Which of the crystals that contain silicon has the desired formation energy

The target is a formation energy of -0.7715 eV/atom, with a tolerance of 0.1000 eV/atom, and the candidates are 14 crystals that contain silicon. Their formation energy is calculated one by one with PBEsol in Quantum ESPRESSO 7.5. The following table collects the volume per atom of every candidate, taken from earlier calculations.

| candidate | structure | volume per atom (Å³) |
|---|---|---|
| IrSi | CsCl type | 13.189 |
| Ti3SiO8 | R-3 | 8.936 |
| NiRuSi | half-Heusler | 13.502 |
| ZnAl2SiO6 | P4/mmm | 9.587 |
| BaSrSi | half-Heusler | 38.391 |
| SiO2 | P6_322 | 15.887 |
| TiZn4SiO8 | F-43m | 10.194 |
| ZrMoSiGe | P4/mmm | 15.987 |
| Ta2Nb2WSi5 | R-3m | 16.311 |
| MgSiN2 | Pna2_1 | 10.667 |
| HfSi5N8 | I-4 | 10.450 |
| ZrSi2O6 | C2 | 15.544 |
| Si3Pb | Fmm2 | 25.512 |
| HfSi5N8 | R-3m | 9.182 |

Among crystals that contain silicon, earlier results show that those with a larger volume per atom mostly also have a higher formation energy. This trend guided the choice of candidates. The first candidate is ZnAl2SiO6, and its formation energy comes out as -1.3569 eV/atom. This is too low, so a crystal with a larger volume per atom is tried next: NiRuSi, whose volume per atom is 13.502 Å³. It gives 0.0460 eV/atom. By a linear estimate from the last two runs, the target lies at a volume per atom of about 11.221 Å³. The calculation for the nearest remaining candidate, MgSiN2 with 10.667 Å³, gives -1.3096 eV/atom. Since the result lies below the target, the next candidate should have a larger volume per atom. This is IrSi, with 13.189 Å³, and its calculation gives -0.3276 eV/atom. The search therefore ends here. Following the guiding rule and the values computed so far, a volume per atom between 10.667 Å³ and 13.189 Å³ would be expected for the crystal sought, although no untried candidate falls between these two values. The nearest result, against a target of -0.7715 eV/atom, was -0.3276 eV/atom for IrSi.